# A wanted formation energy within a set of crystals of space group Pm that contain germanium

Among 11 crystals of space group Pm that contain germanium, we look for a formation energy of -0.56 eV/atom, within 0.04 eV/atom. The formation energy of each candidate is calculated in turn, with PBEsol in VASP 6.6.1.

Earlier calculations provide the volume per atom for all candidates, listed here.

| candidate | volume per atom (Å³) |
|---|---|
| NiPtRu2Ge4 | 14.628 |
| Nb3GeSnC3 | 16.768 |
| NiPdIr2Ge4 | 15.003 |
| V4Ni4Si3Ge | 12.065 |
| Si5Ge4Pb3C4 | 17.424 |
| Si5Ge | 20.445 |
| Ti2TaPd3SiGe2 | 15.113 |
| Co2NiPdSi3Ge | 12.599 |
| SiGe5P8 | 22.215 |
| MgZnGe2Te6 | 28.084 |
| Li4Zn2SiGeO8 | 10.444 |

Earlier results for crystals of space group Pm that contain germanium suggest a trend: a larger volume per atom usually comes with a higher formation energy. The choice of candidates follows this trend.

The first candidate is SiGe5P8, and its formation energy comes out as 0.20 eV/atom. To bring the result down, we pick a crystal with a smaller volume per atom, namely Nb3GeSnC3 at 16.768 Å³. The calculation gives 0.39 eV/atom. The result for Nb3GeSnC3 moved away from the target, against the rule of thumb. So volume per atom is not all that counts, and we carry on with the search. Since we are above the target, we move to a smaller volume per atom. The candidate is V4Ni4Si3Ge (12.065 Å³), and it gives -0.58 eV/atom. This crystal meets the target of -0.56 eV/atom within the tolerance, so it is the one we were looking for. The search took three runs.